Calculations in LAMMPS 22 Jul 2025 with rigid-ion Morse are used here. They should find the pressure at which TiGeO4 (Cmmm) reaches a density of 5.24 g/cm³, within 0.01 g/cm³. We may pick from 0, 2.5, 5 and 7.5 GPa. No other setting can be run.

The search begins at 0 GPa, with a result of 5.14 g/cm³.
Here the result is too low. It is known that pressure raises the density. Following this, we try 5 GPa. It yields 5.24 g/cm³.
This is within the tolerance. The search ends.